For WSeS (Cm), the biaxial strain in the (001) plane is varied until the strain normal to the plane lies within 0.07 % of 0.75 %. The strain normal to the plane at each setting is calculated with GFN1-xTB in tblite. Runs are available only at -2, -1, +1 and +2 %.

The search starts at +1 %, where the value is -0.37 %. The result so far is too low. Since a crystal that is stretched in a plane usually gets thinner across it, the next run uses -1 %, which gives 0.38 %. The last two results, joined by a straight line, point to about -2.0 %. We run the nearest available setting, -2 %, and obtain 0.75 %. This is within the tolerance, and the search ends.